### A search of crystals that contain cadmium by effective electron mass

The question is which of 11 crystals that contain cadmium has an effective electron mass of 0.429 mₑ, within 0.010 mₑ. I calculated the effective electron mass for one candidate at a time, with PBE in GPAW. From earlier calculations we have the band gap for each candidate:

```
candidate	structure	band gap (eV)
Zn5CdSe2S4	P3m1	1.279
Mg2CdHgTe3S	Pmm2	0.760
ZnCd3Te2S2	Cmm2	0.508
ZnCdHg2S4	P-42m	0.400
Cd2SiSnN4	Pc	0.601
Ca2ZnCdO4	Pm	1.505
Mg2Cd3Te4S	Cm	1.123
CdSiAs2	I-42d	0.387
CsCdIF2	Pmmm	2.171
Na2Li4CdCl8	I4/mmm	4.174
MgZnCd2Te4	Ama2	1.003
```

Earlier results tell us something about crystals that contain cadmium. When the band gap is larger, the effective electron mass is mostly larger too. I relied on that. The first candidate is Mg2Cd3Te4S. Its effective electron mass comes out as 0.121 mₑ. The result is below the target. I moved to a crystal with a larger band gap, Na2Li4CdCl8 with 4.174 eV. It comes out at 0.508 mₑ. The value is too high. Next came CsCdIF2, with a smaller band gap of 2.171 eV. That gives 0.366 mₑ. I stopped the search after three runs without a match. We were aiming for 0.429 mₑ. The results and the search rule put the wanted band gap between 2.171 eV and 4.174 eV. No candidate left untried has a band gap in that window. The closest was CsCdIF2, with 0.366 mₑ.